Shear modulus across crystals of space group P-3m1 that contain nitrogen

I used PET-OMAD-S in UPET 0.3.1 to find which of 9 crystals of space group P-3m1 that contain nitrogen reaches a shear modulus of 135 GPa. The tolerance was 2 GPa, and each run covered one candidate. I looked up the volume per atom for each candidate in earlier calculations. The table below lists them.

| candidate | volume per atom (Å³) |
|---|---|
| LaSc2N3 | 13.19 |
| TiMoN2 | 9.61 |
| Zr2NbC2N | 11.81 |
| AlIn2N3 | 11.12 |
| Ti3CN2 | 9.47 |
| Sc5InN6 | 11.38 |
| ZrTaN2 | 11.36 |
| TiNb2N3 | 10.10 |
| Hf2VN3 | 10.42 |

I went by a trend seen in earlier results for crystals of space group P-3m1 that contain nitrogen. Those with a larger volume per atom mostly have a lower shear modulus.

Hf2VN3 came first. Its shear modulus is 129 GPa. The value is too low. Next came TiNb2N3, with a smaller volume per atom of 10.10 Å³. That gives 136 GPa. That matches the target of 135 GPa. The search ends with this crystal, after two runs.